The question here is which of 10 films with (10-10) faces has an electron affinity of 5.816 eV, within 0.080 eV. The electron affinity is calculated one candidate at a time with LDA in VASP. Before these calculations, the crystal structures were relaxed with PBEsol, which is another method. For each candidate, the band gap has been calculated before, and the values are given in the table below.

```
candidate,crystal structure,film,band gap (eV)
ZnSe(10-10),wurtzite,13.8 Å,1.5
InN(10-10),wurtzite,6.1 Å,0.6
CdTe(10-10),wurtzite,15.9 Å,1.0
MgZnO2(10-10),R-3m,5.2 Å,0.6
Sc2Al3GaN6(10-10),–,"9 Å, Sc at the surface",2.1
MgO(10-10),wurtzite,11.4 Å,2.8
CdSe(10-10),wurtzite,14.9 Å,0.9
AlN(10-10),wurtzite,13.5 Å,2.7
CdO(10-10),wurtzite,15.7 Å,0.2
Al5GaN6(10-10),–,"9 Å, Al at the surface",2.8
```

Among films with (10-10) faces, the electron affinity has mostly been found to decrease as the band gap becomes larger in earlier results, so this helped decide which candidate to try next. The first calculation is for MgO(10-10) and gives 2.917 eV. The value is too low. The next choice is therefore CdO(10-10), which has a smaller band gap of 0.2 eV, and its result is 5.845 eV. This matches the target of 5.816 eV within the tolerance, so the search among the crystals ends here.